# Biaxial strain in the (110) plane as a handle on the volume per atom of W (bcc)

Let's find, for W (bcc), the biaxial strain in the (110) plane at which the volume per atom is 17.36 Å³, allowing 0.03 Å³ either way. The calculations are done with GFN1-xTB in tblite. Here the choice is fixed in advance: a run is possible at -0.75, 0, +0.75 and +1.5 % and at no other setting.

First we try +1.5 %, which gives 17.42 Å³. We are too high at this point. The physics helps here: stretching a crystal usually gives it more volume. So we move to 0 %, and that gives 17.09 Å³. So the target lies between the results at 0 % and +1.5 %, and we try +0.75 %, in between. That gives 17.26 Å³. Here the target, 17.36 Å³, is bracketed by +0.75 % and +1.5 %, and there is nothing available in between. Neither result is close enough. +1.5 % comes nearest, at 17.42 Å³. Interpolating linearly, the target would sit at roughly +1.22 %.